This search runs through 13 films with (11-20) faces one at a time, calculating the surface energy with PET-OMAD-S in UPET, until one gives 0.45 J/m² within 0.10 J/m².

The table lists the mean nearest-neighbour distance of every candidate, taken from earlier calculations.

| candidate | crystal structure | film | mean nearest-neighbour distance (Å) |
|---|---|---|---|
| CuRhO2(11-20) | R-3m | 6.1 Å | 1.844 |
| LiO(11-20) | P6_3/mmc | 7.9 Å | 1.730 |
| InSb(11-20) | wurtzite | 9.4 Å | 2.804 |
| TaPbSe2(11-20) | P-6m2 | 5.2 Å | 2.631 |
| Zr2SnC(11-20) | P6_3/mmc | 5.0 Å | 2.390 |
| MgBC(11-20) | P-6m2 | 4.3 Å | 1.830 |
| TiSi3C4(11-20) | P3m1 | 7.8 Å | 1.853 |
| TiNbC(11-20) | P3m1 | 6.1 Å | 2.054 |
| Hf2Ti2C3N(11-20) | R-3m | 6.3 Å | 2.037 |
| Al2GaSb3(11-20) | P3m1 | 8.8 Å | 2.649 |
| ZnSiSb2(11-20) | R3m | 8.5 Å | 2.557 |
| ZnCdTe2(11-20) | P3m1 | 6.7 Å | 2.637 |
| GeSnTeSe(11-20) | R3m | 8.4 Å | 2.682 |

Among films with (11-20) faces, a larger mean nearest-neighbour distance has mostly gone with a lower surface energy in earlier results. The search uses this as a guide.

Run 1: ZnCdTe2(11-20), with a surface energy of 0.24 J/m². Too low. A crystal with a smaller mean nearest-neighbour distance is chosen, ZnSiSb2(11-20) (2.557 Å), and gives 0.50 J/m². With this result inside the tolerance, the crystal is identified and the search is complete after two runs.